# Tuning the lattice parameter a of TiH2 (fluorite) by pressure

The aim is to find the pressure at which TiH2 (fluorite) has a lattice parameter a of 4.357 Å to within 0.003 Å. Each run is a PBEsol calculation in VASP. Runs are restricted to 0, 2, 4 and 6 GPa, with no intermediate settings possible.

The search begins at 0 GPa, with a result of 4.376 Å. The value so far is too high. Since pressure usually shortens the lattice parameters, the next run uses 4 GPa, which gives 4.339 Å. A linear estimate from the last two points gives about 2.1 GPa. The closest setting available, 2 GPa, gives 4.357 Å. With the result this close to 4.357 Å, within the tolerance, no further runs are needed. The search took three runs.